Screening crystals of space group C2/c for a chosen band gap

In this section I try to find which of 12 crystals of space group C2/c has a band gap of 1.58 eV to within 0.10 eV, calculating the band gap of one candidate after another with PBEsol in Quantum ESPRESSO.

The formation energy of each candidate is already known from earlier calculations and is listed in the table below.

| candidate | formation energy (eV/atom) |
|---|---|
| Sc2Ge2O7 | −2.624 |
| PdSb2 | −0.206 |
| AlAuO3 | −1.382 |
| NaLiV2O6 | −2.379 |
| LaNbO4 | −3.233 |
| NaCdBO3 | −1.833 |
| In2GeO2 | −0.724 |
| BaC2 | 0.144 |
| CsSbO2 | −1.518 |
| CaC2 | 0.067 |
| SrC2S2N2 | −0.464 |
| La2SeO6 | −2.448 |

Previous results for crystals of space group C2/c reveal a tendency for a higher formation energy to accompany a smaller band gap, and the candidates were chosen with this in mind.

The first calculation was done for La2SeO6, and the result is 3.28 eV.

The value is above the target, so the search moves to a candidate with a higher formation energy. This is AlAuO3, whose formation energy is −1.382 eV/atom, and it gives 1.27 eV.

Drawing a straight line through the last two results, the target would be reached at a formation energy of about −1.546 eV/atom, so the nearest remaining candidate, CsSbO2 (−1.518 eV/atom), was calculated next and gives 2.38 eV.

Over three runs, no crystal with the desired properties turned up. According to the guiding rule and the values computed along the way, the formation energy of the wanted crystal ought to lie between −1.518 eV/atom and −1.382 eV/atom, but none of the remaining candidates does. The nearest value we reached was AlAuO3's, at 1.27 eV.